This part of the data set asks at which biaxial strain in the (001) plane the in-plane stress of ZrSiO4 (I4_1/a) reaches −4.83 GPa, within 0.50 GPa. The answer comes from calculations with PBE in VASP. The data set contains runs for -1, -0.5, +0.5 and +1 %, and for no other settings.

The first run, at +0.5 %, gives 2.26 GPa. The current value is too high, and more stretching needs more tensile stress. The search therefore moves to −1 %, which gives −4.73 GPa. This is within the tolerance, and the search ends after two runs.